A crystal with the wanted mean nearest-neighbour distance among crystals that contain silicon

Task: among 14 crystals that contain silicon, locate one whose mean nearest-neighbour distance lies within 0.03 Å of 2.55 Å. Each candidate gets its own r2SCAN calculation in VASP.

We already have the mean atomic mass of each candidate, listed here:

```
candidate       structure  mean atomic mass (u)
CoNi3RuSi10          Imm2                  41.1
ZrSi2GeO8              Cm                  29.0
Si5Sn3               P3m1                  62.1
FeNi2Si           Heusler                  50.3
SiPb2O4            I4/mmm                  72.4
In2Si        antifluorite                  85.9
HfPtSi2              Pmma                 107.4
Ti2Ni2SiGe         P2_1/m                  52.3
PdSi               P4/nmm                  67.3
Si3C                 Imm2                  24.1
SiC2                 P3m1                  17.4
V2SiGe               Pmmm                  50.6
CoNi7Si4Ge4            Pm                  54.5
TaCoSi       half-Heusler                  89.3
```

For crystals that contain silicon, earlier results link a higher mean atomic mass to a larger mean nearest-neighbour distance in most cases. That guides which candidate comes next.

1. First candidate: TaCoSi. Its mean nearest-neighbour distance comes out at 2.42 Å.
2. Below target, so a higher mean atomic mass is next: HfPtSi2 (107.4 u) gives 2.54 Å.

That matches 2.55 Å, and the search ends with this crystal after two runs.